For AuPd (P4/mmm), the thickness of a film with (110) faces was sought at which the mean nearest-neighbour distance equalled 2.8070 Å to within 0.0008 Å. The runs used CHGNet 0.3.0 in the chgnet package. Calculations could be carried out only at 6, 8, 10 and 12 Å.

Starting at 10 Å, the calculated value was 2.8006 Å. Being too low, the first result alone did not indicate which way to move. A second run at 8 Å gave 2.7908 Å. The step had moved the value the wrong way. A run on the other side, at 12 Å, gave 2.8065 Å. The result lay close enough to the target of 2.8070 Å, so the search stopped here.